The strain along [100] under uniaxial stress at which the minimum direct gap of Cd3Te2Se (I-4m2) equals 1.229 eV, to within 0.010 eV, is found by calculations in GPAW 26.7.0 with HSE06@PBE. The crystal structures had been relaxed with PBEsol beforehand. Only the following settings are available for calculation: -3.6, -2.4, -1.2 and 0 %.

First run: 0 %, result 1.295 eV. The first run, made at the end of the available range, gave too high a value. This leaves the settings on one side only. Of these, -2.4 % is next, and it yields 1.194 eV. A line through the last two points meets the target at about -1.6 %. The run at -1.2 %, the nearest setting, yields 1.248 eV. The search ends without a match. The neighbouring settings -2.4 % and -1.2 % give results on either side of 1.229 eV, and both lie outside the tolerance. The nearer of the two is -1.2 % (1.248 eV). Linear interpolation places the target at about -1.6 %.